Target: a density of 10.8 g/cm³ ± 0.5 g/cm³ for Pt (fcc). Parameter varied: share of Pt replaced by Ag. Method: PBEsol, VASP. The protocol allows calculations at 0, 25, 50, 75 and 100 % and at no intermediate or further settings.

Starting at 50 %, the calculation yields 16.0 g/cm³.

With the result above the target and only one point available, a probe at 0 % follows and yields 21.6 g/cm³.

A straight line through the last two runs reaches the target at about 96 %. The nearest available setting is 100 %, which gives 10.8 g/cm³.

This meets the target of 10.8 g/cm³ within the tolerance, and the search stops here.